The band gap of AgGaS2 (I-42d) is to be brought to 1.380 eV, within 0.050 eV. The required share of Ga replaced by Al is found by runs with PBEsol+D3, done in SIESTA. Before these calculations, the structures had been relaxed with HSE06. Calculations can be carried out at 0, 25, 50, 75 and 100 %, and at no other settings.

First, 100 % is tried. It gives 2.097 eV. Too high a value was returned by the first run. That run had been made at an extreme setting. For this reason the remaining candidates all lie on one side, and 50 % is taken next. The result is 1.628 eV.

The last two runs are joined by a straight line. It meets the target at about 24 %. At 25 %, the nearest setting, 1.372 eV is found. The tolerance is met, so no further runs are needed.